Finding the share of Pb replaced by Sn that gives PbF2 (fluorite) its desired refractive index

The aim here is to find the share of Pb replaced by Sn at which PbF2 (fluorite) attains a refractive index of 1.94, to within 0.01. The answer comes from calculations with PBEsol, run in VASP 6.6.1. Within this study, a crystal can be computed at 0, 25, 50, 75 and 100 % only.

The first run, at 25 %, gives 1.88. Because the value is below the target and its trend is not yet known, the next run is placed at 0 %. It gives 1.84. That moved away from the target. The search therefore turns to the opposite side, at 50 %, which yields 1.91. Drawing a straight line through the last two points places the target near 71 %. The run is made at 75 %, the nearest possible setting, and returns 1.94. The value is acceptably close to 1.94, and no further runs are required.